For IrWO4 (I4_1md) we set out to find the strain along [100] under uniaxial stress at which its uniaxial stress reaches 2.74 GPa, within 0.40 GPa, by calculation with CHGNet 0.3.0 in the chgnet package. Our runs are restricted to -1.6, -0.8, +0.8 and +1.6 %, which means any answer must come from among these points.

We began at −0.8 % and obtained −2.21 GPa. Since more stretching needs more tensile stress, and the value found so far was too low, the search shifted to +0.8 %, where the result was 1.94 GPa. That step was in the right direction but fell short, and going on to +1.6 % gave 2.94 GPa. This lies within the tolerance, so the search ended here after three runs. An interpolation between the runs puts the setting for exactly 2.74 GPa at roughly +1.440 %.